This entry documents a search for the biaxial strain in the (0001) plane at which CdSnF6 (R-3) attains a density of 4.643 g/cm³ (tolerance 0.007 g/cm³), using vdW-DF2 in SIESTA. Calculations are available only at the following settings: -1.5, -0.75, 0, +0.75 and +1.5 %.

The run at -1.5 %, the first of the series, gives 4.769 g/cm³.

As stretching a crystal usually lowers its density, and the value obtained so far was too high, the search continued with 0 %. The result was 4.712 g/cm³.

A linear estimate from the last two results places the target near +1.82 %. The closest setting, +1.5 %, gives 4.638 g/cm³.

As the result falls within the tolerance, the search is complete.

A complete list of the runs described above follows, arranged in the order of execution.

```
strain (%)  density (g/cm³)
-1.5                  4.769
0                     4.712
1.5                   4.638
```